**Crystals that contain tellurium screened by effective electron mass**

The aim was to find which of 10 crystals that contain tellurium had an effective electron mass of 0.31 mₑ, within 0.02 mₑ. The effective electron mass was calculated with GLLB-SC in GPAW 26.7.0, one candidate at a time. Structural relaxation had been carried out earlier with a different method, rVV10. Values of the minimum direct gap, taken from earlier calculations, were available for all candidates and are listed below.

```
candidate      structure  minimum direct gap (eV)
W4Te7Se               Pm                      1.1
GeBi3SbTe7          P3m1                      0.7
Mo4Te7Se              Pm                      1.1
Ga4TeSe3            P3m1                      0.8
Ge3SnTeSe3            Pm                      0.9
Sc2Ge2Te5          P-3m1                      1.3
Ge2TeSe           Pmc2_1                      1.1
Ge4Sn4Te9S3           P1                      0.8
SnPb3TeSe3            Pm                      0.6
Sn3Pb3Te3SeS2         Cm                      0.8
```

The choice of candidates followed earlier results for crystals that contain tellurium, in which a larger minimum direct gap mostly came with a larger effective electron mass.

Ga4TeSe3 was calculated first and gave 0.11 mₑ.

The result fell short of the target, and Ge3SnTeSe3, whose minimum direct gap was 0.9 eV, was chosen for its larger minimum direct gap. It gave 0.30 mₑ.

With this result, the crystal that had been sought was found after two runs.